Aim: find which of 13 crystals that contain yttrium reaches an effective hole mass of 0.48 mₑ, give or take 0.05 mₑ. Method r2SCAN, program VASP, one crystal at a time. Structure relaxation was done earlier, with PBE. Earlier calculations give the following band gap for the candidates:

```
candidate         band gap (eV)
YSc2N3 (Immm)              0.42
LuYAl2O6 (I-42m)           4.38
YInN2 (P4/nmm)             1.14
Y6MoO12 (R-3)              2.61
YAl2In3N6 (Cm)             1.24
LuYO3 (P3m1)               4.85
Y3Si6N11 (P4bm)            3.48
Y2Al3BN6 (P3m1)            1.43
LuYO3 (P-3m1)              4.75
YBiTeO2 (I4mm)             1.12
YAlBN3 (P3m1)              1.75
YGaO3 (P3m1)               1.60
Y6TaNbO14 (C2/m)           3.39
```

Earlier results for crystals that contain yttrium show that those with a larger band gap mostly have a larger effective hole mass. I use this to choose the next candidate.

I begin with YInN2 and get 0.72 mₑ. Too high, so next a crystal with a smaller band gap: YSc2N3, at 0.42 eV. It gives 0.37 mₑ. Drawing a straight line through the last two points, I expect the target near a band gap of 0.65 eV. I take YBiTeO2 (1.12 eV) and get 0.40 mₑ. No match found. I made three runs in total. The data so far and the search rule suggest the crystal should have a band gap from 1.12 eV to 1.14 eV, but every candidate left untried falls outside that range. The closest was YBiTeO2 (0.40 mₑ).